The aim is to find the pressure at which La2YTaO7 (Cmmm) has a lattice parameter b of 10.778 Å, to within 0.010 Å. Each trial setting is calculated with PBEsol using SIESTA. Runs are available at 0, 2.5, 5, 7.5 and 10 GPa and at no other settings.

At 2.5 GPa, the starting point, the calculation yields 10.895 Å. The value obtained so far is too high. Since pressure usually shortens the lattice parameters, the next run uses 5 GPa, which gives 10.835 Å. From the last two results, a linear estimate places the target at roughly 7.4 GPa. The run at 7.5 GPa, the nearest available setting, yields 10.779 Å. That is within the tolerance, and the search stops here, after three runs in total.